The question here is which biaxial strain in the (0001) plane brings the band gap of WMoSe4 (P-6m2) to 0.746 eV, within 0.005 eV. We answer it with vdW-DF-cx calculations in Quantum ESPRESSO. The atomic positions and cell shapes come from an earlier relaxation with PBE+D3(BJ). Only -1.2, 0, +1.2 and +2.4 % are available as settings for the runs.

A first calculation at 0 % yields 0.765 eV. That lies above the target. To see which way to go, a second run is made at −1.2 %, and it gives 0.793 eV.

A straight line through the last two runs reaches the target at about +0.8 %. The nearest available setting is +1.2 %, which gives 0.744 eV. This meets the target of 0.746 eV within the tolerance, so no further runs are needed. In all, the search took three runs.